Adjustment of biaxial strain in the (0001) plane to meet a density specification for YB2 (P6/mmm)

To find the biaxial strain in the (0001) plane that brings the density of YB2 (P6/mmm) to 5.31 g/cm³ (within 0.02 g/cm³), a series of PBE calculations was run in VASP. Only the following settings can be checked: -3.6, -2.4, -1.2 and 0 %.

Starting at 0 % yields 5.06 g/cm³.

So far the value is too low, and stretching a crystal usually lowers its density. On that basis −1.2 % is next. Outcome: 5.16 g/cm³.

Right direction, but short of the target. Going on to −2.4 % gives 5.25 g/cm³.

From the last two points, a linear estimate places the target at about −3.2 %. The run at −3.6 %, the closest setting, returns 5.35 g/cm³.

Since the results for −3.6 % and −2.4 % enclose the target of 5.31 g/cm³ and both lie outside the tolerance, no available setting works. Of the two, −3.6 % is closer, giving 5.35 g/cm³. A straight line between them meets the target near −3.1 %.